Using MACE with MACE-MPA-0+D3(BJ), we searched for the biaxial strain in the (0001) plane that brought the volume per atom of ZrHf2Se5S (P3m1) to 23.53 Å³, within a tolerance of 0.06 Å³. Only the settings -1.6, -0.8, 0, +0.8 and +1.6 % were available for the calculations.

The first run, at -1.6 %, gave 23.20 Å³. The value obtained so far was too low. Since stretching a crystal usually gives it more volume, the search moved to -0.8 %, which gave 23.51 Å³. This met the target of 23.53 Å³ within the tolerance, completing the search after two runs.